### Strain along [100] under uniaxial stress and the volume per atom of Zr2HfSiO8 (C2/m)

Calculations with PBEsol in SIESTA were used to find at which strain along [100] under uniaxial stress the volume per atom of Zr2HfSiO8 (C2/m) came to 11.303 Å³, within 0.006 Å³. No runs were possible at settings other than -3, -2, -1 and 0 %.

The first calculation was done at 0 % and gave 11.342 Å³. The last value was too high. The next setting, −1 %, was taken from the side indicated by the fact that stretching a crystal usually gives it more volume, and the run gave 11.303 Å³. The result matched the target of 11.303 Å³ within the tolerance, and no further runs were made.